### On the pressure required for a given lattice parameter a of CuScO2 (R-3m)

The question considered here is which pressure gives CuScO2 (R-3m) a lattice parameter a of 3.160 Å, to within 0.003 Å. It is answered with PBEsol calculations carried out in VASP. The set of settings at which calculations were possible is limited to 0, 2.5, 5 and 7.5 GPa.

The search begins at 0 GPa, where the value obtained is 3.207 Å.

Given that the present result is too high, and given that pressure usually shortens the lattice parameters, the appropriate next setting is 5 GPa. It gives 3.160 Å. Since this agrees with the target of 3.160 Å to within the tolerance, the search concludes after two runs.